A target mean nearest-neighbour distance among crystals that contain rhodium

The question is which of 9 crystals that contain rhodium has a mean nearest-neighbour distance of 2.5462 Å, within 0.0080 Å. We calculate the mean nearest-neighbour distance with PBE in SIESTA 5.4.2, one candidate at a time.

For each candidate the mean atomic mass is already available, as listed below.

| candidate | structure | mean atomic mass (u) |
|---|---|---|
| Al2CoRh | P4/mmm | 53.95 |
| RhRu2 | CdI2 type | 101.68 |
| NiRh5 | P-6m2 | 95.54 |
| CoPt2Rh | C2/m | 138.00 |
| PtRhMo2 | P3m1 | 122.47 |
| PtRhRu2 | P4mm | 125.03 |
| TaRh2Ir | P4/mmm | 144.75 |
| Al2RhIr | Heusler | 87.27 |
| Al3CoRh | P3m1 | 48.56 |

We can lean on what is known for crystals that contain rhodium. There, those with a higher mean atomic mass have mostly shown a larger mean nearest-neighbour distance, and this guides the choice. For the first run we take Al2RhIr and get 2.6132 Å. Too high. We go to a lower mean atomic mass and take Al2CoRh, whose mean atomic mass is 53.95 u. That gives 2.5484 Å. This result falls within the tolerance, which makes this crystal the one being looked for.